We search 11 crystals that contain lead for a shear modulus of 91.99 GPa, allowing 3.00 GPa. The candidates are calculated one after another with PBEsol, using GPAW. From earlier calculations we know the mean nearest-neighbour distance of each candidate. These values are collected below.

| candidate | structure | mean nearest-neighbour distance (Å) |
|---|---|---|
| CsPbI2Cl | Pmmm | 3.21 |
| CaPb2SbP | P3m1 | 2.89 |
| TlPbBr3 | cubic perovskite | 3.15 |
| SrPb3F8 | Pm-3m | 2.52 |
| SnPb2S3 | P-3m1 | 2.91 |
| BaSrPb4 | P2/m | 3.17 |
| Si2PbC3 | P3m1 | 1.93 |
| SiPbC2 | P3m1 | 1.97 |
| CsPbBr2Cl | P4/mmm | 3.11 |
| WPb2 | P6_222 | 2.95 |
| Pb4SeS3 | Pm-3m | 2.98 |

For crystals that contain lead, earlier results show that mean nearest-neighbour distance and shear modulus mostly move in opposite directions: a larger mean nearest-neighbour distance usually means a lower shear modulus. The choice follows from this.

The first candidate is CaPb2SbP, with a shear modulus of 16.80 GPa.

This is too low, so the next candidate should have a smaller mean nearest-neighbour distance: Si2PbC3, with 1.93 Å. It gives 115.92 GPa.

To bring the value down, we pick a crystal whose mean nearest-neighbour distance is larger: SiPbC2, at 1.97 Å. The result is 93.41 GPa.

No further crystals need to be checked, since this one is within the tolerance of the target.